Goal: a density of 4.6 g/cm³, within 0.1 g/cm³, among 9 crystals of space group I-4 that contain sulfur. Candidates are calculated singly with PET-MAD-S 1.6 in UPET.

The table below lists the mean atomic mass of every candidate, known beforehand.

| candidate | mean atomic mass (u) |
|---|---|
| CuAg2AsS4 | 60.3 |
| BeAg2SnS4 | 59.0 |
| CdGePbS4 | 74.4 |
| InPS4 | 45.7 |
| ZnSO4 | 26.9 |
| ZnAg2SnS4 | 66.0 |
| GaAg2BS4 | 53.1 |
| ZnCu2SiS4 | 43.6 |
| ZnGa2S4 | 47.6 |

The choice of candidate rests on a trend from earlier results for crystals of space group I-4 that contain sulfur. Those with a higher mean atomic mass mostly show a higher density.

For the first candidate, ZnSO4, the result is 3.0 g/cm³.

The result is too low. With a higher mean atomic mass of 59.0 u, BeAg2SnS4 is next and gives 4.6 g/cm³.

The match is within the tolerance, so the search over crystals is complete.